**Tuning the band gap of GaIn3Te2Se2 (Cm) through the strain along [100] under uniaxial stress**

The aim of this part of the work was to locate the strain along [100] under uniaxial stress for which the band gap of GaIn3Te2Se2 (Cm) equals 0.398 eV within a tolerance of 0.005 eV. The calculations were carried out with r2SCAN+rVV10 in VASP. Prior to these calculations, the crystal structures were relaxed with PBE+D3(BJ). Since runs are possible only at -1.5, -1, -0.5 and 0 %, the answer is restricted to these values.

An initial calculation at 0 % yields 0.502 eV. With the first run at the edge of the range giving too high a value, the search could continue in one direction only, and the run at -1 % then gave 0.431 eV. A straight line through the last two results reaches the target at about -1.46 %. The nearest available setting is -1.5 %, which gives 0.395 eV. This is close enough to the target of 0.398 eV to fall within the tolerance, which ended the search.

The table below lists all of the runs described above in the order in which they were performed.

| strain (%) | band gap (eV) |
|---|---|
| 0 | 0.502 |
| -1 | 0.431 |
| -1.5 | 0.395 |